This section searches for the share of Ga replaced by Sn that gives GaPt3 (Cu3Au type) a density of states near the Fermi level of 0.40 states/eV per atom, within 0.02 states/eV per atom, using r2SCAN in VASP. The relaxation of the structures was carried out with PBEsol, before the calculations reported here. In this workflow the setting can take the values 0, 33.3, 66.7 and 100 % and nothing in between.

A first run at 0 % yields 0.55 states/eV per atom. The first run used the setting at one end of the available range, and its result was too high. That leaves only the settings on one side, so the workflow moves on to 33.3 %, which gives 0.46 states/eV per atom. From a straight line through the last two points, the target should lie near 55 %. The nearest setting we can use is 66.7 %, and it gives 0.37 states/eV per atom. The target of 0.40 states/eV per atom lies between the results for 33.3 % and 66.7 %, which are neighbouring settings, but neither result is within the tolerance. The closer of the two is 66.7 %, with 0.37 states/eV per atom. A straight line between the two results reaches the target at about 56 %.